## Target mean nearest-neighbour distance for Co2Ni3Si10 (I4/mmm): search over biaxial strain in the (001) plane

The aim is to find the biaxial strain in the (001) plane at which the mean nearest-neighbour distance of Co2Ni3Si10 (I4/mmm) reaches 2.310 Å, within 0.001 Å. This is determined by calculations with PBE in CP2K 2026.2. Calculations are available only at the following settings: -2.25, -1.5, -0.75 and 0 %.

Starting at 0 %, the calculation returns 2.321 Å.

It is known that stretching a crystal usually moves its atoms apart. As the value was too high, the search moved to -0.75 %, and the result was 2.315 Å.

Linear estimation from the last two runs places the target near -1.37 %. The closest available setting, -1.5 %, gives 2.310 Å.

The result agrees with the target of 2.310 Å within the tolerance, so no further runs were made.